Pressure as a control on the density of NbCu6Mo (P-6m2)

Calculations with PBEsol in VASP 6.6.1 are used to determine the pressure at which NbCu6Mo (P-6m2) has a density of 9.365 g/cm³, to within 0.020 g/cm³. It should be kept in mind that the calculations were restricted to 0, 2, 4 and 8 GPa.

The first run, at 0 GPa, gives 9.256 g/cm³. The current value is too low, and the physics offers a clear guide here: pressure raises the density. Following this, the search turns to 4 GPa, where the value is 9.449 g/cm³. Fitting a straight line to the last two results gives an estimate of about 2.3 GPa. The nearest available choice is 2 GPa, where the calculation returns 9.354 g/cm³. The value falls within the tolerance, and the search stops here, having used three runs.